We want to find the biaxial strain in the (0001) plane at which LiRhO2 (R-3m) has a mean nearest-neighbour distance of 2.1059 Å, give or take 0.0010 Å. The runs use PBE in CP2K. Only the following settings are available for runs: -3, -2, -1 and 0 %.

The first run, at 0 %, gives 2.1199 Å. The current result is too high. It is known that stretching a crystal usually moves its atoms apart, so the search continues with -1 %. This gives 2.1129 Å. From the last two runs, a linear estimate lands at about -2.0 %. The closest setting we have is -2 %. There the value is 2.1062 Å. That is close enough to 2.1059 Å, and the search ends after three runs.

For reference, here are all of the runs from this section in the order they were made.

```
strain (%),mean nearest-neighbour distance (Å)
0,2.1199
-1,2.1129
-2,2.1062
```